Screening of crystals of space group P2_1/m for a specified mean nearest-neighbour distance

We require a crystal, from 10 crystals of space group P2_1/m, whose mean nearest-neighbour distance is 2.31 Å (tolerance 0.05 Å). Each candidate is calculated in turn with the unnamed plane-wave code at the r2SCAN+D3(BJ)-ATM level.

The candidates and their known mean atomic masses are listed below.

```
candidate,mean atomic mass (u)
BiSbS3,85.4
La2Si2O7,40.5
SnH9C3I,20.8
CdBiClO2,77.8
As2SeSBr2,70.1
SiH9C3Cl,7.8
Nb2Se3,84.5
SnH9C3Cl,14.2
SnH9C3Br,17.4
TaNbO5,50.6
```

Past results for crystals of space group P2_1/m suggest that a higher mean atomic mass mostly means a larger mean nearest-neighbour distance, and this is used to guide the search. Starting with SnH9C3Cl, the mean nearest-neighbour distance comes out at 1.26 Å. This is below the target, so a crystal with a higher mean atomic mass was chosen next: As2SeSBr2, whose mean atomic mass is 70.1 u. It gives 2.50 Å. Since the value is too high, the search moves to a lower mean atomic mass and takes TaNbO5 (50.6 u), which yields 1.87 Å. Search closed after three runs. On the results to date and the rule used to guide the search, the required crystal should have a mean atomic mass between 50.6 u and 70.1 u. None of the candidates not yet tried falls within that range. The nearest result was that of As2SeSBr2, at 2.50 Å.